**Looking for the right maximum zone-centre phonon frequency without LO shift among crystals of space group R-3m**

Goal: find, among 11 crystals of space group R-3m, a crystal with a maximum zone-centre phonon frequency without LO shift of 236.63 cm⁻¹, within 20.00 cm⁻¹. We run PBEsol in Quantum ESPRESSO on one candidate at a time. For each candidate, the bulk modulus is already known from earlier calculations, as shown in the table.

```
candidate  bulk modulus (GPa)
SrCdF4                     89
ScAuO2                    151
Ti2CO                     243
KYO2                       89
RbLaO2                     72
KScTe2                     33
ScAgS2                     86
Al4InN5                   241
Ba2NCl                     46
ScAl2InN4                 224
Ba2PCl                     31
```

So to pick the next candidate, we lean on what earlier results show for crystals of space group R-3m: those with a higher bulk modulus mostly have a higher maximum zone-centre phonon frequency without LO shift.

The first candidate is Ba2NCl, which gives 360.82 cm⁻¹. Since the result is above the target, we pick Ba2PCl with its lower bulk modulus of 31 GPa. That gives 222.92 cm⁻¹. So this is the crystal we were looking for.